Which of the crystals of space group Pm reaches a target minimum optical phonon frequency

To identify which of 12 crystals of space group Pm has a minimum optical phonon frequency of 40 cm⁻¹ within 3 cm⁻¹, we calculate the candidates one at a time with PBE+D3(BJ) in the unnamed code.

Earlier calculations report the bulk modulus of all candidates, and the table below summarises these values.

| candidate | bulk modulus (GPa) |
|---|---|
| WMoSe2S2 | 60.7 |
| ZnSnF6 | 53.7 |
| Mo4Te3Se5 | 51.1 |
| CrMoO6 | 22.4 |
| GaIn3Se3S | 28.6 |
| TiSnSe3S | 33.4 |
| PtSnSe2S2 | 45.4 |
| ZrPtSe2S2 | 42.8 |
| CrMoSO5 | 19.5 |
| TiPtSe2S2 | 46.2 |
| ReMoS4 | 56.3 |
| GeSnSe2S2 | 37.2 |

Earlier results for crystals of space group Pm show that those with a higher bulk modulus mostly have a higher minimum optical phonon frequency, and this trend guides the choice among the candidates.

A first calculation for CrMoO6 gives 70 cm⁻¹.

The value exceeds the target, and we choose CrMoSO5, whose bulk modulus is lower at 19.5 GPa. It gives 41 cm⁻¹.

The result identifies this crystal as the one sought.